# Number of layers and the band gap of SnSe2 (P6_3mc)

The question addressed here is at which number of layers the band gap of SnSe2 (P6_3mc) comes to 0.37 eV, allowing a deviation of 0.02 eV. Calculations with LDA, run in PySCF 2.15.1, are used to answer it. The geometries come from an earlier relaxation with PBE+D3(BJ) and were kept as they were for the present calculations. Calculations in this data set can be run only at 1, 2, 3 and 5 layers, and no intermediate settings are available.

A first calculation at 5 layers returns 0.18 eV.

The search began at one end of the settings, where the result turned out too low. Only one direction was left open after that, and the following run, at 2 layers, gave 0.50 eV.

Because the values at 2 layers and 5 layers lie on either side of the target, the next point is chosen at 3 layers, between them. It gives 0.37 eV.

With this the search was complete, since the result is within the tolerance.